The task is to find the biaxial strain in the (0001) plane that brings the density of In2SeS (P-6m2) to 5.045 g/cm³, within 0.010 g/cm³, with rev-vdW-DF2 calculations in Quantum ESPRESSO 7.5. Runs could be performed at -1, 0, +1 and +2 % and at no other settings.

At 0 %, the first run yields 4.976 g/cm³. Since stretching a crystal usually lowers its density and the present value is too low, -1 % is the natural next setting. It yields 5.041 g/cm³. With this value inside the tolerance, no further runs are needed.